The task here is to find the biaxial strain in the plane normal to [001] at which the volume per atom of ZnSiP2 (chalcopyrite) comes to 18.39 Å³, within 0.03 Å³. We answer it by calculation with LDA in the unnamed plane-wave code. Only a discrete set of settings can be examined here, namely 0, +0.75, +1.5, +2.25 and +3 %.

Starting at +2.25 %, we find 18.68 Å³.

It helps here to recall that stretching a crystal usually gives it more volume. The value obtained so far is too high, so the next run uses +0.75 %, on the side this indicates, and yields 18.41 Å³. This lies within the tolerance of the target, so the search ends after two runs.